# Reaching a set effective hole mass in HfPtS4 (P2/m) by changing the biaxial strain in the (100) plane

Target: an effective hole mass of 0.761 mₑ for HfPtS4 (P2/m), with a tolerance of 0.006 mₑ. We vary the biaxial strain in the (100) plane and calculate each case with MS2 in VASP. We used structures already relaxed with r2SCAN+D3(BJ) and did not relax them again. Only -1.5, -0.75, 0, +0.75 and +1.5 % are possible settings for a run here.

The first run, at 0 %, gives 0.649 mₑ. This is below the target, and one run is not enough to know which way to move. At -0.75 % the result is 0.634 mₑ. That made it worse. Going the other way, to +0.75 %, gives 0.703 mₑ. From the last two runs, a straight line gives about +2.01 %. Closest available is +1.5 %, which gives 0.760 mₑ. This is close enough to 0.761 mₑ, within the tolerance. The search ends after four runs.